### Which of the films with (110) faces reaches a target electron affinity

Using HSE06 in VASP 6.6.1, we calculate the electron affinity of 14 films with (110) faces one after another until one reaches 1.17 eV within 0.10 eV. The structures come from a prior relaxation with PBEsol. The table below lists the band gap of each candidate from earlier calculations.

| candidate | crystal structure | film | band gap (eV) |
|---|---|---|---|
| InSb(110) | zinc blende | 13.9 Å | 1.2 |
| Ba2YNbO6(110) | – | 9 Å, O at the surface | 3.6 |
| HgS(110) | zinc blende | 14.6 Å | 1.1 |
| Ga2SbP(110) | – | 8 Å, Sb at the surface | 0.7 |
| CsI(110) | CsCl type | 12.7 Å | 4.4 |
| TiSiO4(110) | Imm2 | 14.6 Å | 2.0 |
| CsF(110) | rock salt | 17.1 Å | 5.7 |
| RbI(110) | CsCl type | 12.3 Å | 4.2 |
| ScPdSb(110) | half-Heusler | 4.4 Å | 0.9 |
| AlN(110) | rock salt | 5.7 Å | 2.0 |
| GaAs(110) | zinc blende | 4.0 Å | 2.3 |
| LuNiSb(110) | half-Heusler | 4.4 Å | 0.6 |
| BaSrTe2(110) | – | 9 Å, Ba at the surface | 2.3 |
| PbS(110) | rock salt | 8.3 Å | 2.0 |

Earlier results for films with (110) faces show that those with a larger band gap mostly have a smaller electron affinity, and this trend guides the choice among the candidates. The search begins with RbI(110), which yields 1.44 eV. This is too high, so we turn to a crystal with a larger band gap: CsI(110), with 4.4 eV, gives 1.21 eV. The result identifies this crystal as the one sought.